Which of the films with (10-10) faces that contain oxygen has the ionisation energy we want?

Here we have 13 films with (10-10) faces that contain oxygen, and we look for one with an ionisation energy of 4.33 eV, within 0.10 eV. The ionisation energy is calculated for one candidate at a time with PBEsol in Quantum ESPRESSO.

The table below lists the mean nearest-neighbour distance for each candidate, taken from earlier calculations.

| candidate | crystal structure | film | mean nearest-neighbour distance (Å) |
|---|---|---|---|
| LiIO3(10-10) | P6_3 | 14.0 Å | 1.87 |
| SiO2(10-10) | P3_121 | 5.7 Å | 1.59 |
| GaInO3(10-10) | P6_3/mmc | 11.5 Å | 1.97 |
| MgZn5O6(10-10) | P31m | 9.7 Å | 1.92 |
| BaZnO2(10-10) | P3_121 | 11.9 Å | 2.07 |
| CuScO2(10-10) | R-3m | 5.5 Å | 1.82 |
| Mg2ZnO3(10-10) | P-3m1 | 7.8 Å | 1.96 |
| MgO(10-10) | wurtzite | 5.7 Å | 1.90 |
| Al2GaInO6(10-10) | P-3m1 | 5.5 Å | 1.87 |
| RhAgO2(10-10) | P6_3/mmc | 5.3 Å | 2.01 |
| ScAuO2(10-10) | P6_3/mmc | 5.6 Å | 2.01 |
| BeO(10-10) | wurtzite | 4.7 Å | 1.52 |
| CaMgO2(10-10) | R-3m | 3.7 Å | 2.07 |

For films with (10-10) faces that contain oxygen, a larger mean nearest-neighbour distance mostly goes with a lower ionisation energy, as earlier results show. That helps us decide which candidate to try.

1. We begin with LiIO3(10-10), and the result is 6.48 eV.
2. The value is above the target. We move to a larger mean nearest-neighbour distance and pick BaZnO2(10-10), with 2.07 Å, which gives 4.27 eV.

This crystal meets the target of 4.33 eV, so no more candidates need to be checked. In total the search took two runs.